# The biaxial strain in the (11-20) plane that gives InAu3Sn4 (P-3m1) a chosen volume per atom

Here, LDA calculations in SIESTA 5.4.2 locate the biaxial strain in the (11-20) plane that gives InAu3Sn4 (P-3m1) a volume per atom of 23.543 Å³ to within 0.020 Å³. Runs are possible at -2.25, -1.5, -0.75 and 0 % only.

The first run, at -1.5 %, gives 23.347 Å³. The value so far is too low. Since stretching a crystal usually gives it more volume, the search moves to -0.75 %, which gives 23.458 Å³.

By a linear estimate from the last two runs, the target lies at about -0.18 %. At the nearest setting, 0 %, the result is 23.554 Å³. This meets the target of 23.543 Å³ within the tolerance, so no further run follows.